Suppose we want the maximum zone-centre phonon frequency without LO shift of HgCdTe2 (P3m1) to be 154.13 cm⁻¹, within 0.90 cm⁻¹. At which pressure does this happen? We find out through calculations with PW91, run in SIESTA. Only 0, 1, 2 and 4 GPa are available as settings for the runs, and any answer must be chosen from among them.

The first run is made at 0 GPa and gives a value of 145.21 cm⁻¹. Since the first run sat at the edge of the available settings and its value was too low, all remaining candidates lie on one side. Of these, 1 GPa comes next, and it gives 145.63 cm⁻¹. That step helped, though not enough. Going further, to 2 GPa, we get 154.32 cm⁻¹. The result lies within the tolerance, which means the search is finished. Reaching 154.13 cm⁻¹ took three runs.

The table below lists every run described above, in the order in which we carried them out.

| pressure (GPa) | max. phonon at Γ, no LO shift (cm⁻¹) |
|---|---|
| 0 | 145.21 |
| 1 | 145.63 |
| 2 | 154.32 |